### Selecting crystals that contain phosphorus by their effective hole mass

The aim was to find which of 12 crystals that contain phosphorus has an effective hole mass of 0.338 mₑ, within 0.005 mₑ. Candidates were calculated one after another using r2SCAN+rVV10 in VASP 6.6.1. The crystal structures had been relaxed beforehand with a different method, r2SCAN. For each candidate, the minimum direct gap has been calculated previously. The values are collected below.

```
candidate             minimum direct gap (eV)
TaAl2PO8 (P2)                           4.099
NaSrIn3P4 (P-43m)                       0.613
Al3InP4 (P-4m2)                         1.852
AlGa2In2P5 (R3m)                        1.162
Ga3In2P5 (R3m)                          1.178
Ga7As6P (R3m)                           1.055
B6P5N (Cm)                              2.063
MgSiAsP (I2_12_12_1)                    1.513
Al5GaAs2P4 (Cm)                         1.903
Al2Ga6AsP7 (P3m1)                       1.688
Al7As6P (R3m)                           2.513
Al2In6AsP7 (P3m1)                       1.421
```

Earlier results for crystals that contain phosphorus show that those with a larger minimum direct gap mostly have a larger effective hole mass. This trend guides the choice of candidates. We started with Al2In6AsP7, which gave 0.264 mₑ. The last result fell short of the target. We therefore moved to a larger minimum direct gap and calculated MgSiAsP (1.513 eV), obtaining 0.314 mₑ. To raise the result, the next candidate needed a larger minimum direct gap. Al2Ga6AsP7, with 1.688 eV, gave 0.340 mₑ. It is therefore the crystal that was looked for. The search required three runs.